### Finding a crystal with a set volume per atom among crystals that contain indium

Which of 11 crystals that contain indium reaches a volume per atom of 12.7 Å³, within 0.7 Å³? We answer this with PBE0 in VASP, calculating one candidate at a time. We already know the mean atomic mass of every candidate, as the following table shows.

```
candidate       structure  mean atomic mass (u)
InN              wurtzite                 64.41
InCdAgSiSe4           I-4                 84.88
GaInCu2Se4            I-4                 78.44
ScInN2              P-4m2                 46.95
Mg2InCuS4           I-42m                 44.40
InAs             wurtzite                 94.87
InSiCN               P3m1                 42.23
AlIn2Si3C3N3         P31m                 34.91
In4GeSb2Se          I-42m                106.80
Al2InSi3C3N3         P31m                 27.59
InN           zinc blende                 64.41
```

Among crystals that contain indium, a higher mean atomic mass mostly goes with a larger volume per atom, according to earlier results. The search uses this to pick candidates.

We start with AlIn2Si3C3N3, whose volume per atom comes out as 11.7 Å³. Too low, so we choose Mg2InCuS4, whose mean atomic mass is higher at 44.40 u. Its result is 22.1 Å³. A linear estimate through the last two results gives a mean atomic mass of about 35.82 u for the target. InSiCN, at 42.23 u, comes closest among those left and yields 12.5 Å³. This crystal reaches the target of 12.7 Å³ within the tolerance, and the search stops.